**Selection by electron affinity from films with (010) faces**

For 13 films with (010) faces I look for an electron affinity of 4.002 eV, allowing 0.070 eV. The electron affinity is calculated in VASP 6.6.1 with r2SCAN, one candidate after another.

The following table collects the band gaps of the candidates, taken from earlier calculations.

```
candidate        crystal structure              film  band gap (eV)
Sc4AlN5(010)                  Immm             4.4 Å           1.21
CaC2(010)                     C2/c             6.1 Å           2.21
Al2GaSb2As(010)               Imm2            19.1 Å           0.77
HfTiS4(010)                     Pc            18.6 Å           0.89
SiGe5(010)                    Imm2  18.2 Å, H-capped           0.87
PbSnS2(010)                   Amm2             4.1 Å           1.72
AlGa2As2P(010)                Imm2             7.9 Å           1.39
ZrO2(010)                   P2_1/c            10.4 Å           2.48
Al2InSb3(010)                 Imm2            20.2 Å           0.84
YGaIn2N4(010)                   Cm             3.6 Å           1.78
AlGaIn2P4(010)                  Cm             8.0 Å           1.67
SiGeN2O(010)                    Cc            11.3 Å           2.93
AlBN2(010)                  Pmc2_1            15.1 Å           2.52
```

Among films with (010) faces, a larger band gap has mostly gone with a smaller electron affinity in earlier results. I let this guide which candidate to try.

I start with Al2InSb3(010) and obtain 4.093 eV. Since the result lies above the target, I choose a candidate with a larger band gap. It is HfTiS4(010) (0.89 eV), and the result is 5.344 eV. The result for HfTiS4(010) moved away from the target, against the rule of thumb, so band gap is not all that counts. I continue the search. To bring the value down I take YGaIn2N4(010), whose band gap of 1.78 eV is larger. It yields 2.499 eV. A straight line through the last two results puts the target at a band gap of about 1.31 eV. Of the candidates left, AlGa2As2P(010) comes nearest with 1.39 eV, and it gives 4.059 eV. So this is the crystal the search was meant to find.